**Screening crystals of three elements by mean nearest-neighbour distance**

The task: among 10 crystals of three elements, find one with a mean nearest-neighbour distance of 2.20 Å, within 0.03 Å. Each candidate takes a PBEsol calculation in GPAW 26.7.0, run one after another.

Each candidate's mean atomic mass is already available:

<table>
<tr><th>candidate</th><th>mean atomic mass (u)</th></tr>
<tr><td>Ir4SiGe3 (R3)</td><td>126.9</td></tr>
<tr><td>Al5InN6 (C2/m)</td><td>27.8</td></tr>
<tr><td>In7BAs8 (Pmm2)</td><td>88.4</td></tr>
<tr><td>Nb3MoN4 (Pm-3m)</td><td>53.8</td></tr>
<tr><td>BaBeTe2 (R-3m)</td><td>100.4</td></tr>
<tr><td>HfVRe (Imma)</td><td>138.5</td></tr>
<tr><td>ZnCd2O3 (C2/m)</td><td>56.4</td></tr>
<tr><td>ZrTa2Ge3 (P-3m1)</td><td>111.8</td></tr>
<tr><td>Zn4Te3Se (I-42m)</td><td>90.4</td></tr>
<tr><td>CeAlGe (I4_1md)</td><td>79.9</td></tr>
</table>

We can use a trend from earlier results: in crystals of three elements, a higher mean atomic mass usually comes with a larger mean nearest-neighbour distance.

1. The calculation for CeAlGe, the first candidate, gives 2.69 Å.
2. To come down, we choose Nb3MoN4, whose mean atomic mass is lower, at 53.8 u. Its result is 2.18 Å.

This crystal meets the target within the tolerance, and the search ends after two runs.